We searched for the strain along [001] under uniaxial stress that brings the volume per atom of Rb2Mg2BiSb (P4mm) to 34.90 Å³ within 0.04 Å³, using PET-MAD-S 1.6 in UPET. The calculations are limited to -2, -1, 0, +1 and +2 %.

The first run, at 0 %, gives 34.76 Å³. +2 % is run next, because the value is too low and stretching a crystal usually gives it more volume. It gives 35.10 Å³. From a straight line through the last two runs, the estimate is +0.8 %. The run at +1 %, nearest to it, gives 34.91 Å³. This lies close enough to the target of 34.90 Å³, and the search is complete after three runs.